### Screening point defects in crystals that contain titanium for a target substitution energy

The question is which of 10 point defects in crystals that contain titanium reaches a substitution energy of -1.40 eV, within 0.30 eV. Each candidate is calculated in turn, with r2SCAN in VASP. Known values of change in volume per atom from earlier calculations are given in the table for each candidate.

```
candidate   crystal structure                      defect  change in volume (%)
TiSiC2                   P3m1  Bi-doped, cell of 48 atoms                 2.651
TiO2                 I4_1/amd   K-doped, cell of 30 atoms                10.676
TiB2                   P6/mmm  Zr-doped, cell of 54 atoms                 1.285
MgTiO3                    R3c  Sb-doped, cell of 40 atoms                 1.460
Ti3WC2                   Ima2   N-doped, cell of 24 atoms                -0.769
TiNb2MoSi8               C222  In-doped, cell of 24 atoms                 2.810
La2Ti2O7                Fd-3m  Sn-doped, cell of 44 atoms                 1.101
TiFe4Si3               P4/mmm  Sb-doped, cell of 32 atoms                 2.821
Hf2TiCN2                 P3m1   B-doped, cell of 24 atoms                 0.985
HfTi3C3N                  R3m  Zr-doped, cell of 32 atoms                 0.321
```

Earlier data on point defects in crystals that contain titanium: change in volume per atom and substitution energy mostly rise together. So a larger change in volume per atom points to a higher substitution energy. This guides the selection.

Run 1 is for B-doped Hf2TiCN2. It gives 0.95 eV. Too high. So the next candidate has a smaller change in volume per atom. This is N-doped Ti3WC2, at -0.769 %. Result: -1.40 eV. This crystal meets the target. The search is complete.